## Strain along [111] under uniaxial stress required for a target volume per atom in GePb (zinc blende)

The question was at which strain along [111] under uniaxial stress the volume per atom of GePb (zinc blende) reached 31.820 Å³, within 0.020 Å³. It was answered with PET-OMAD-S calculations in UPET. Runs were available for -1.6, -0.8, 0, +0.8 and +1.6 %, and only for these.

A first run was made at 0 %. It gave 31.597 Å³. The result up to this point was too low, and stretching a crystal usually gives it more volume. The search accordingly moved to +1.6 %, where the value was 31.823 Å³.

This lay close enough to 31.820 Å³, and the search was ended after two runs. Interpolation between the runs put exactly 31.820 Å³ at about +1.579 %.